### Which share of Nb replaced by Ta gives NbVN2 (P3m1) the wanted lattice parameter c

Finding the share of Nb replaced by Ta at which the lattice parameter c of NbVN2 (P3m1) is 5.5744 Å, within 0.0020 Å, took several PET-MAD-S 1.6 calculations in UPET, which I describe below. Bear in mind that the calculations can be set up at 0, 33.3, 66.7 and 100 % and at no other settings.

The first run, at 100 %, gave 5.5849 Å. Because the run at the end of the range already gave too high a value, the remaining candidates all lay on one side of it. Of those, 66.7 % was next, and it gave 5.5732 Å. Since this lies within the tolerance, the search was complete after two runs. Exactly 5.5744 Å would lie at about 70.1 %, going by an interpolation between the runs.